# Ge5SnN8 (R-3m): tuning the lattice parameter c through the pressure

Calculations with PET-MAD-S 1.6 in UPET are used to find a pressure for Ge5SnN8 (R-3m). At that setting, the lattice parameter c should equal 14.4433 Å within 0.0080 Å. The choice of setting is limited. A run can be made at 0, 2, 4 and 8 GPa only.

The search starts at 0 GPa, which gives 14.6067 Å. So far the result is too high. It is known that pressure usually shortens the lattice parameters. The search therefore moves to 2 GPa. The value there is 14.5629 Å. A straight line through the two latest results suggests about 7.5 GPa. Since 8 GPa is the nearest setting, we run there. It gives 14.4431 Å. That value falls within the tolerance, and the search stops here.

The table below lists all runs described above, in the order in which they were made.

\begin{tabular}{lr}
\hline
pressure (GPa) & c (Å) \\
\hline
0 & 14.6067 \\
2 & 14.5629 \\
8 & 14.4431 \\
\hline
\end{tabular}